Selection of a crystal with a specified band gap from crystals that contain selenium

The search concerned 9 crystals that contain selenium. A band gap of 1.4 eV, with a tolerance of 0.1 eV, was to be found, and the candidates were calculated one at a time at the PBEsol+D3(BJ) level with Quantum ESPRESSO. The geometries used were obtained from a preceding relaxation with PBE.

The mean atomic mass, already known for each candidate, is listed in the following table.

```
candidate      structure  mean atomic mass (u)
Mg2SeS            P4/mmm                    40
ZnCdSeS              R3m                    72
In2CuAgSe4          Ama2                    90
Al2CdSe4          spinel                    69
Cd3PbSe2S2            Pm                    96
NaLi2Ga3Se3S3       P31m                    48
In2CuAgSe4          Aem2                    90
MgSe           rock salt                    52
Sr2SeS            P4/mmm                    72
```

Earlier results for crystals that contain selenium show that those with a higher mean atomic mass mostly have a smaller band gap. This is used to guide the choice of candidates.

1. ZnCdSeS was calculated first, yielding a band gap of 0.4 eV.
2. Since the last result was too low, a candidate with a lower mean atomic mass was taken. For NaLi2Ga3Se3S3 (48 u), 0.8 eV was obtained.
3. A result below the target was obtained, so Mg2SeS was selected, having a lower mean atomic mass of 40 u. The calculation gave 2.1 eV.

The search was ended without a match. From the results obtained so far and the rule by which the search was guided, the mean atomic mass of the wanted crystal is expected to lie between 40 u and 48 u, but none of the untried candidates falls in that interval. The closest result was obtained for NaLi2Ga3Se3S3, with 0.8 eV.